Calculations with PBEsol, carried out in CP2K, are used to find the share of S replaced by Se that brings the gap between filled and empty levels of AlAgS2 (P3m1) to 1.03 eV, within 0.03 eV. The data cover the settings 0, 5.56, 12.5 and 25 % and no others.

Starting at 0 % yields 1.67 eV. Too high a value at the very first setting, which lies at one end of the range, leaves settings on one side only. Of these, 5.56 % is tried next and gives 1.54 eV. Drawing a straight line through the two latest results puts the target near 27.4 %. At 25 %, the nearest setting, the result is 1.03 eV. Here the result is close enough to 1.03 eV to fall within the tolerance, which ends the search.